Searching crystals that contain germanium for a wanted band gap

The task: among 16 crystals that contain germanium, find one whose band gap is 2.47 eV, within 0.10 eV. We run rVV10 in the unnamed code for one crystal at a time. From earlier calculations, each candidate has a known formation energy. The table collects them.

| candidate | structure | formation energy (eV/atom) |
|---|---|---|
| GaGe2BiSe5 | P3m1 | -0.312 |
| Ge4NClF4 | Cm | -1.388 |
| GeSnO2 | Cm | -1.238 |
| Mn2Ge2TeSe2S | Pm | -0.186 |
| VGe2AsS5 | P3m1 | -0.461 |
| GeSnBi4S8 | C2/m | -0.489 |
| Ge2SnPbF8 | P1 | -2.347 |
| Ga2GeSb2Te7 | P3m1 | -0.118 |
| Ga2GeSb2S7 | P3m1 | -0.453 |
| Sc2Ge2SeS4 | P3m1 | -1.207 |
| Si3Ge2Sn2C3 | P3m1 | 0.339 |
| CdGeSe3 | R3m | -0.188 |
| Sr2GeSnF8 | P4mm | -3.191 |
| GeSnC2 | P-6m2 | 1.151 |
| PtGeSe2S2 | P2/m | -0.360 |
| CdGeSe2 | P-6m2 | -0.175 |

To choose, we use what earlier results show for crystals that contain germanium. Those with a higher formation energy mostly have a smaller band gap.

The first candidate is Ge2SnPbF8. Its band gap comes out as 3.71 eV.

This is too high, so we go to a crystal with a higher formation energy. That is GeSnO2, with -1.238 eV/atom. Its result is 1.44 eV.

Using a straight line through the last two results, we aim for a formation energy near -1.741 eV/atom. The best match left is Ge4NClF4, at -1.388 eV/atom. It gives 2.50 eV.

Target met: Ge4NClF4 comes out at 2.50 eV. In total we made three runs.